This entry searches 10 crystals of space group R-3m for one whose Debye temperature is 367.20 K to within 30.00 K. Candidates are calculated one after another with r2SCAN, using the unnamed plane-wave code. The candidates are listed below together with their known mean atomic mass.

| candidate | mean atomic mass (u) |
|---|---|
| Ti3AlN4 | 28.33 |
| AlPd | 66.70 |
| AlRh | 64.95 |
| Sc3AlN4 | 27.23 |
| In2AsP | 83.88 |
| Sc3GaN4 | 32.58 |
| Sc3InN4 | 38.21 |
| TiTaSi2 | 71.25 |
| Ta2Nb3 | 128.12 |
| InAgS2 | 71.70 |

Earlier results for crystals of space group R-3m point to a tendency for the Debye temperature to be lower when the mean atomic mass is higher, and the search makes use of this. Starting with In2AsP, the calculation gives 282.46 K. As the result is too low, the search moves to a lower mean atomic mass and takes InAgS2 (71.70 u), which comes out at 227.99 K. Contrary to the rule of thumb, InAgS2 took the result further from the target, which shows that the mean atomic mass does not decide the matter alone. The search goes on. As the result is too low, the search moves to a lower mean atomic mass and takes AlRh (64.95 u), which comes out at 432.87 K. By a linear estimate from the last two results, the target corresponds to a mean atomic mass near 67.11 u. The closest remaining candidate is AlPd (66.70 u), which yields 378.22 K. This result lies within the tolerance, and the crystal is the one sought.